The question is which pressure gives ZnSb (Pbca) a lattice parameter b of 7.49 Å, within 0.01 Å. It was answered by calculations with PBEsol in VASP 6.6.1. Calculations are available only at the following settings: 0, 2, 4, 6 and 8 GPa.

A first calculation at 0 GPa yields 7.68 Å. The value so far is too high. Since pressure usually shortens the lattice parameters, the next setting to try is 2 GPa, which gives 7.61 Å. From the last two runs, a linear estimate places the target at about 5.4 GPa. At 6 GPa, the closest available setting, the result is 7.49 Å. This is within the tolerance of the target, so the search stops here after three runs.